# Matching a specified band gap among crystals that contain nitrogen

Among 10 crystals that contain nitrogen, a crystal with a band gap of 1.0 eV (tolerance 0.1 eV) is sought. Each candidate is calculated separately with vdW-DF-C09 in SIESTA. For each candidate, the mean nearest-neighbour distance from earlier calculations is as follows.

```
candidate,mean nearest-neighbour distance (Å)
GeSnN2 (Ima2),1.98
CdN2 (Pna2_1),1.69
SiGe5N8 (Pm),1.82
Ca2CdN2 (I4/mmm),2.19
InPN2 (P3m1),1.83
YSc2Al2N5 (I4mm),2.10
TaNbN2 (P-6m2),2.22
Ga2In4Sb5N (P3m1),2.59
Si3N4 (P31c),1.74
GaBPN (P3m1),2.05
```

Selection rule, valid for crystals that contain nitrogen: a larger mean nearest-neighbour distance mostly indicates a smaller band gap, according to earlier results.

Candidate 1: GeSnN2. Calculated band gap: 0.6 eV.

The value is too low. InPN2, with its smaller mean nearest-neighbour distance of 1.83 Å, is calculated next and yields 0.0 eV.

The value for InPN2 deviates from the trend expected from its mean nearest-neighbour distance. Factors other than mean nearest-neighbour distance evidently contribute. The search goes on. Since the value falls short of the target, the search moves to a smaller mean nearest-neighbour distance. CdN2, at 1.69 Å, gives 1.0 eV.

The result agrees with the target of 1.0 eV within the tolerance. This crystal is therefore the one sought, found after three runs.